Looking among crystals of space group P4mm for a given density

To find a crystal with a density of 2.484 g/cm³, within 0.200 g/cm³, among 13 crystals of space group P4mm, we calculate the density of the candidates one by one, with PET-OMat-S in UPET. For every candidate we already have the mean atomic mass, and the table gives it.

| candidate | mean atomic mass (u) |
|---|---|
| Al7Ni2Cu3Ru2 | 49.93 |
| Ti5Al10Mo | 37.82 |
| CoNiSiSn | 66.11 |
| MgIn2Si2 | 62.02 |
| KSbSO2 | 44.98 |
| LaSmSb2Te2 | 131.33 |
| Ta3Nb4Ru7 | 115.85 |
| CoCu2Sn | 76.18 |
| Sc2V2SiGe | 48.75 |
| Al3NiRhRu | 57.27 |
| Ti2CuAg | 66.79 |
| Cu3Te2 | 89.17 |
| Na2Al2SiAs | 33.83 |

Among crystals of space group P4mm, a higher mean atomic mass has mostly gone with a higher density in earlier results. We use this to decide which candidate to try. The first candidate is Al7Ni2Cu3Ru2, and its density comes out as 6.373 g/cm³. The result exceeds the target. Next comes Na2Al2SiAs, with a lower mean atomic mass of 33.83 u, and it gives 2.565 g/cm³. That matches the target of 2.484 g/cm³, so this crystal is the one sought.